I want to know at which pressure the volume per atom of Ca2ZrHfS6 (R3) comes to 22.903 Å³, within 0.100 Å³. To find out, I run PBE calculations in GPAW. The settings at which I am able to carry out runs are 0, 2, 4 and 8 GPa.

A run at 0 GPa comes first, and it yields 23.912 Å³. My result is too high at this point. Since pressure lowers the volume per atom, the next setting should be 4 GPa. It gives 22.681 Å³. Since the results at 0 GPa and 4 GPa fall on either side of the target, I go to 2 GPa, between the two, and obtain 23.255 Å³. Between the neighbouring settings 2 GPa and 4 GPa the result passes 22.903 Å³, but neither of them comes within the tolerance. Of the two, 4 GPa is closer, giving 22.681 Å³. If I draw a straight line between them, it meets the target at roughly 3.2 GPa.